I need the pressure at which Y2GaInO6 (P-6m2) has a volume per atom of 13.13 Å³, with a tolerance of 0.06 Å³. To find it I ran PBE calculations in VASP at several settings. Only the following settings can be run: 0, 4, 8, 12 and 16 GPa.

The first run, at 8 GPa, gives 13.00 Å³. Status: the value is too low. From physics, pressure lowers the volume per atom. I therefore ran 0 GPa next, which returned 13.65 Å³.

The runs at 0 GPa and 8 GPa bracket the target. The next run, at 4 GPa, gives 13.31 Å³. No setting meets the target. The target of 13.13 Å³ lies between the results for 4 GPa and 8 GPa, which are neighbours, but neither is within tolerance. The closest is 8 GPa with 13.00 Å³. A straight line between the two results reaches 13.13 Å³ at about 6.3 GPa.